## Worked example: the biaxial strain in the (110) plane at which Ba2ScGaO4F2 (I4/mmm) reaches a given volume per atom

For Ba2ScGaO4F2 (I4/mmm) we seek the biaxial strain in the (110) plane that brings its volume per atom to 13.124 Å³, allowing a tolerance of 0.020 Å³. The calculations are run with LDA in Quantum ESPRESSO. The calculations can be carried out only at the following settings: -1, -0.5, 0, +0.5 and +1 %.

The first run, at 0 %, gives 13.054 Å³. Our value is too low at this stage. Since stretching a crystal usually gives it more volume, the next setting to try is +1 %, and it gives 13.217 Å³. A straight line through the last two runs reaches the target at about +0.43 %. The nearest available setting is +0.5 %, which gives 13.135 Å³. This lies within the tolerance, so we are finished after three runs.